For 9 crystals that contain scandium, the effective hole mass is computed candidate by candidate with r2SCAN in VASP 6.6.1 until one reaches 0.35 mₑ within 0.04 mₑ. Previously calculated band gaps for all candidates are as follows.

| candidate | structure | band gap (eV) |
|---|---|---|
| Y3ScAl2N6 | Pmmm | 0.91 |
| YScN2 | C2 | 0.48 |
| Sc4Cu2AsPSe4 | C222 | 0.71 |
| KMgScH6 | P-6m2 | 1.48 |
| ScAlIn2N4 | C2/m | 2.02 |
| Y2ScAl3N6 | P3m1 | 2.82 |
| ScAg2AsS4 | P2/m | 0.40 |
| ScAlO3 | Imma | 4.00 |
| Y6ScGaN8 | R-3m | 0.72 |

Previous results for crystals that contain scandium establish a tendency for the effective hole mass to be larger where the band gap is larger. The search makes use of this.

Starting with KMgScH6, the effective hole mass is 0.70 mₑ.

The next candidate, Y3ScAl2N6, has a smaller band gap of 0.91 eV, chosen because the last result was too high. Its result is 0.36 mₑ.

This crystal meets the criterion. The search ends after two runs.